Problem: at which biaxial strain in the (001) plane does the volume per atom of Zr2VWO8 (Cmmm) reach 11.76 Å³, within 0.01 Å³? Calculations with PBEsol in the unnamed code answer this. Only the following settings are available for calculation: -1.5, -1, -0.5 and 0 %.

The first run, at 0 %, gives 11.82 Å³. With the value too high, the next setting is chosen on the side indicated by physics: stretching a crystal usually gives it more volume. This gives -1 %, with the result 11.70 Å³. The linear estimate from the last two runs is about -0.50 %. The next run is at the nearest setting, -0.5 %, and gives 11.76 Å³. The result lies within the tolerance, and the search stops here, after three runs.